### Selecting from crystals that contain hafnium by mean nearest-neighbour distance

The task is to find, among 9 crystals that contain hafnium, one whose mean nearest-neighbour distance is 2.025 Å to within 0.030 Å. Each candidate is calculated in turn with PBEsol in GPAW.

Here are the candidates together with their known mean atomic mass.

| candidate | mean atomic mass (u) |
|---|---|
| HfH2 (fluorite) | 60.17 |
| ZrHf4O10 (C2/m) | 64.34 |
| Zr3Hf4Sn (Pmm2) | 138.29 |
| BaHfAl2O6 (P4/mmm) | 46.58 |
| HfFe2MoSb2 (R3m) | 104.94 |
| HfCdB2O6 (R-3) | 40.85 |
| HfTiCrN3 (Imm2) | 53.40 |
| NaHfGa8 (C2/m) | 75.93 |
| HfSnO3 (cubic perovskite) | 69.04 |

The search is guided by a trend seen in earlier results for crystals that contain hafnium, where a higher mean atomic mass mostly goes with a larger mean nearest-neighbour distance. For Zr3Hf4Sn, our first candidate, the calculation gives 3.079 Å. That is too high, so we turn to a crystal with a lower mean atomic mass: ZrHf4O10, with 64.34 u. It gives 2.184 Å. A straight line through the last two results puts the target at a mean atomic mass of about 51.20 u. Of the candidates left, HfTiCrN3 comes nearest, with 53.40 u, and it gives 2.092 Å. Fitting a straight line through the last two points, we aim for a mean atomic mass of about 45.43 u. That leads us to BaHfAl2O6 (46.58 u), which gives 1.997 Å. This result agrees with 2.025 Å within the tolerance, and the search ends with this crystal after four runs.